Finding the pressure at which ZnTe (zinc blende) reaches a target lattice parameter a

At which pressure does the lattice parameter a of ZnTe (zinc blende) come to 6.0510 Å, within 0.0040 Å? This was determined from PBEsol calculations in VASP. Within this study, runs can be made at 0, 0.5, 1, 1.5 and 2 GPa and at no other setting.

At 0 GPa, the initial calculation yields 6.0685 Å.

At this stage the result was too high. It is known that pressure usually shortens the lattice parameters, so 0.5 GPa was chosen next, giving 6.0496 Å.

No further settings were tried, as this value falls within the tolerance. The search thus required two runs.

Exactly 6.0510 Å would follow at approximately 0.463 GPa, as interpolated between the runs.